Which of 15 crystals of two elements has an elastic constant C33 of 182 GPa, within 20 GPa? The elastic constant C33 is calculated one candidate at a time with PET-OMAD-S in UPET 0.3.1.

The following table gives the volume per atom of every candidate. The values come from earlier calculations.

| candidate | structure | volume per atom (Å³) |
|---|---|---|
| Ge5C | I-4m2 | 18.69 |
| Ti2Cd | I4/mmm | 17.59 |
| Y5Bi3 | P6_3/mcm | 28.07 |
| MgSe | wurtzite | 26.15 |
| Mg3Bi2 | P-3m1 | 27.56 |
| SO2 | P4_32_12 | 20.93 |
| CaAl2 | I4/mmm | 21.79 |
| TaIr | P4/mmm | 15.61 |
| TiAl | I4_1/amd | 16.03 |
| ZnSe | wurtzite | 22.37 |
| HfCd | P4/nmm | 20.67 |
| BeTe | wurtzite | 22.12 |
| Ta2Co | I4/mcm | 15.06 |
| TiO2 | rutile | 10.32 |
| SiSn | P-3m1 | 26.46 |

Earlier results for crystals of two elements show that those with a larger volume per atom mostly have a lower elastic constant C33. This guides the choice.

First candidate: ZnSe. Result: 120 GPa. The result falls short of the target. We move to HfCd, with a smaller volume per atom of 20.67 Å³, and get 130 GPa. A straight line through the last two results puts the target at a volume per atom of about 11.83 Å³. Of those left, TiO2 is nearest, with 10.32 Å³. It gives 473 GPa. A linear estimate from the last two results gives a volume per atom of about 19.10 Å³. The closest remaining candidate is Ge5C (18.69 Å³), which gives 137 GPa. Drawing a straight line through the last two results gives a volume per atom near 17.57 Å³. Next is Ti2Cd, with 17.59 Å³. It gives 156 GPa. From a straight line through the last two points, the target lies near a volume per atom of 16.08 Å³. We take TiAl, at 16.03 Å³, and get 183 GPa. That is within the tolerance, so this crystal is the one sought. The search took six runs.